The question in this part is which of 8 point defects in crystals that contain nitrogen has a change in volume per atom of 0.55 %, within 0.10 %, where the change in volume per atom is calculated for one candidate at a time with optPBE-vdW in VASP. The following table summarises the distance to the site's neighbours of each candidate as known from earlier calculations.

```
candidate  crystal structure                      defect  mean distance to neighbours (Å)
HfN                rock salt  Cu-doped, cell of 54 atoms                            2.359
MoN                 P6_3/mmc   H-doped, cell of 32 atoms                            2.178
BN               zinc blende  Cd-doped, cell of 54 atoms                            1.953
Ta4Nb4CN3               P3m1   W-doped, cell of 48 atoms                            2.173
Al6C3N2                 R-3m  Ga-doped, cell of 44 atoms                            1.951
Si3N4                   P31c  Pt-doped, cell of 28 atoms                            2.022
Ti2GaN              P6_3/mmc                     12.5% C                            2.105
Ta4N5                   I4/m   C-doped, cell of 36 atoms                            2.083
```

Previous results for point defects in crystals that contain nitrogen reveal a tendency for a larger distance to the site's neighbours to accompany a smaller change in volume per atom, and the candidates were chosen with this in mind.

Starting with Pt-doped Si3N4, the change in volume per atom comes out as 3.06 %. The value is above the target, so the search moves to a candidate with a larger distance to the site's neighbours. This is H-doped MoN, whose distance to the site's neighbours is 2.178 Å, and it gives -0.32 %. A linear estimate from the last two results places the target near a distance to the site's neighbours of 2.138 Å. Among the candidates left, Ti2GaN with 12.5% C is closest at 2.105 Å, and its result is 0.64 %. This value is sufficiently close to the target, so this crystal is the one the search was aiming for.